The band gap of crystals that contain oxygen and the search for a target value

Which of 17 crystals that contain oxygen has a band gap of 10.106 eV, within 0.200 eV? To answer this, candidates are calculated one after another with HSEsol in VASP. All structures used here had first been relaxed with PBEsol.

The candidates and their known mean atomic masses are listed in the table.

```
candidate  structure  mean atomic mass (u)
BaTi2SnO6     P4/mmm                  44.8
InCuSnO4      Pmc2_1                  51.6
BiVO4       I4_1/amd                  54.0
ZrHfGe2O8         Pm                  45.2
TiO2        P6_3/mmc                  26.6
ScNbPb2O6     P4/mmm                  64.8
NaTi2BiO6         R3                  42.4
Si3SnO8         Cmmm                  27.6
SiSn3O8         Pmm2                  42.7
CaTi2PbO6       Cmcm                  43.9
Na4CrSO8        Amm2                  21.7
Li4ZrTiO6         C2                  21.9
Sc2SO2        I4/mmm                  30.8
LaAlO3            R3                  42.8
BeO        rock salt                  12.5
Pr3InO         Pm-3m                 110.7
CdCo2SnO6         R3                  44.5
```

Earlier results for crystals that contain oxygen show that those with a higher mean atomic mass mostly have a smaller band gap. This was used to guide the choice of the next candidate.

For the first candidate, Si3SnO8, the result is 5.256 eV. The value lies below the target. The next candidate, BeO, has a lower mean atomic mass of 12.5 u and gives 10.224 eV. This is within the tolerance, and the search ended after two runs with this crystal.